Setting the lattice parameter c of Pt2Si (I4/mmm) through the pressure

For Pt2Si (I4/mmm), the aim is to find the pressure at which the lattice parameter c becomes 5.886 Å, within 0.004 Å. This was done with PBEsol, using VASP 6.6.1. Keep in mind that we can run it at 0, 2.5, 5 and 7.5 GPa, and at no other setting.

Starting at 0 GPa, the result was 5.943 Å. Up to now the value is too high. It is known that pressure usually shortens the lattice parameters. Following that, the search moves on to 5 GPa, where the result is 5.884 Å.

That meets the target within the tolerance, so there was no need to go further. In all, the search used two runs. Between the runs, an interpolation puts exactly 5.886 Å at about 4.83 GPa.